Which of 13 crystals of space group Pa-3 has a density within 0.30 g/cm³ of 7.69 g/cm³? Candidates are calculated one by one with PET-OMat-S in UPET.

Known values of mean atomic mass for all candidates are listed here.

```
candidate  mean atomic mass (u)
IrO2                         75
PdTe2                       121
ZnSb2                       103
MnS2                         40
HfO2                         70
RuO2                         44
OsSe2                       116
CuS2                         43
CoP2                         40
PtBi2                       204
MnTe2                       103
SiN2                         19
MnSe2                        71
```

Earlier results for crystals of space group Pa-3 show that those with a higher mean atomic mass mostly have a higher density. This guides the choice of the next candidate. Starting with PdTe2, the result is 8.03 g/cm³. The result is too high, so the next candidate has a lower mean atomic mass: OsSe2, at 116 u. It gives 10.61 g/cm³. The value for OsSe2 went the wrong way, which shows that mean atomic mass does not fully determine the result. The search continues. Since the value is above the target, a crystal with a lower mean atomic mass is chosen next. This is HfO2 (70 u), which gives 10.08 g/cm³. To bring the value down, MnS2 is calculated next, with a lower mean atomic mass of 40 u. It yields 4.83 g/cm³. Joining the two most recent results by a straight line indicates a mean atomic mass of about 56 u. Among those left, RuO2 (44 u) lies nearest and gives 7.61 g/cm³. This crystal meets the target, which ends the search.